We searched 9 crystals that contain titanium for a density of states near the Fermi level of 0.94 states/eV per atom within 0.03 states/eV per atom, calculating one candidate at a time with PBE in FLEUR. Structures were relaxed beforehand with PBEsol.

Listed below is the mean atomic mass of each candidate, already known:

| candidate | structure | mean atomic mass (u) |
|---|---|---|
| YTiGe | P4/nmm | 69.80 |
| HfTi2TaSi4 | Pm | 70.94 |
| Ti2Ta2NbIr5 | P4/mmm | 151.16 |
| Ti4NbN5 | Immm | 35.44 |
| ZrTi3Si4 | Pmmm | 43.40 |
| ZrTiNi4Si4 | Cmmm | 48.62 |
| TiNbAl2 | Cmmm | 48.68 |
| Ti3Pt | Pm-3n | 84.67 |
| ZrTiC2 | P4/mmm | 40.78 |

Following earlier results for crystals that contain titanium, in which a higher mean atomic mass mostly came with a higher density of states near the Fermi level, the choice is made accordingly.

First up is ZrTi3Si4: 0.57 states/eV per atom.

Too low. Next is Ti3Pt, with the higher mean atomic mass of 84.67 u, giving 1.19 states/eV per atom.

A linear estimate from the last two results points to a mean atomic mass near 68.03 u, so we take YTiGe (69.80 u), the nearest remaining, and get 1.06 states/eV per atom.

The last two results, joined by a straight line, suggest a mean atomic mass of roughly 56.07 u. The remaining candidate nearest to it, TiNbAl2 at 48.68 u, yields 0.62 states/eV per atom.

After four runs, the search stops without a find. Going by the results and the search rule, the mean atomic mass should be between 48.68 u and 69.80 u, and none of the remaining candidates has a value in that range. The closest was YTiGe, with 1.06 states/eV per atom.